The question is which of 15 crystals that contain barium has a formation energy of -1.41 eV/atom, to within 0.10 eV/atom. To answer it, we calculate the formation energy candidate by candidate, using PBE in Quantum ESPRESSO. Before we start, it helps to look at the mean nearest-neighbour distance of each candidate. These values come from earlier calculations:

\begin{tabular}{lrr}
\hline
candidate & structure & mean nearest-neighbour distance (Å) \\
\hline
BaTiB2O6 & R-3 & 1.5771 \\
BaSrRu2O6 & P4/mmm & 2.1583 \\
BaCuRuAs2 & I-4m2 & 2.6568 \\
BaCoSO & Cmcm & 2.2667 \\
BaSrMn2O6 & Fm-3m & 2.1112 \\
BaSrZr2S6 & P-6m2 & 2.7315 \\
BaSrTi2O6 & P4mm & 2.0776 \\
BaMg2Sb2 & P-3m1 & 3.0442 \\
BaSc2HfO6 & P4/mmm & 2.1509 \\
BaSrF4 & Fd-3m & 2.5854 \\
BaSrZrHfO6 & F-43m & 2.2660 \\
BaZnPdAs2 & C2/m & 2.7369 \\
BaZnNF & P4/nmm & 2.3952 \\
BaSr2TiSn2O9 & P-3m1 & 2.1769 \\
BaMoO3 & cubic perovskite & 2.2013 \\
\hline
\end{tabular}

Earlier results tell us something useful about crystals that contain barium: when the mean nearest-neighbour distance is larger, the formation energy is mostly higher as well. This guides which candidate we pick.

1. For BaSc2HfO6, the first one we try, the formation energy is -2.87 eV/atom.
2. Too low. So we look for a larger mean nearest-neighbour distance and choose BaCuRuAs2, at 2.6568 Å. Its result is -0.49 eV/atom.
3. Following a straight line through the two latest results, we want a mean nearest-neighbour distance near 2.4612 Å. BaZnNF, with 2.3952 Å, is the closest one left. It gives -1.46 eV/atom.

This crystal meets the target of -1.41 eV/atom, so no more candidates need to be checked. In total the search took three runs.